Here the question is which of 11 crystals that contain nickel reaches a formation energy of −0.314 eV/atom within 0.060 eV/atom, answered by calculating one candidate at a time with PBE+U in VASP.

Each candidate's mean atomic mass, known before the search, is shown below.

| candidate | mean atomic mass (u) |
|---|---|
| Ba5Ni4NO13 (Pm) | 50 |
| EuNi2Ge4 (Fddd) | 80 |
| BeNi2O4 (spinel) | 27 |
| MnNi3Cu4O8 (R-3m) | 38 |
| NaNi3F7 (Imma) | 30 |
| Rb3CrNiO4 (Cmcm) | 48 |
| VMn2NiO6 (P2_1/m) | 32 |
| TlNiSbO4 (R-3) | 64 |
| Gd3MgNi14 (R3m) | 73 |
| Ni4Sn2As2O13 (Imm2) | 40 |
| Ni4GeO7 (P6_3) | 35 |

For crystals that contain nickel, earlier results indicate that the formation energy is mostly higher where the mean atomic mass is higher. This relation was used to choose candidates. For BeNi2O4, the first candidate, the result is −1.514 eV/atom. Since the value falls short, a candidate with a higher mean atomic mass comes next. That is TlNiSbO4 (64 u), which gives −1.441 eV/atom. Since the value is below the target, the next choice is EuNi2Ge4, whose mean atomic mass is higher at 80 u. The result is −0.244 eV/atom. Next, Gd3MgNi14 is chosen, since its mean atomic mass of 73 u lies nearest to 79 u, where a straight line through the last two results meets the target. It gives −0.319 eV/atom. This crystal is therefore the one sought, and the search ends here.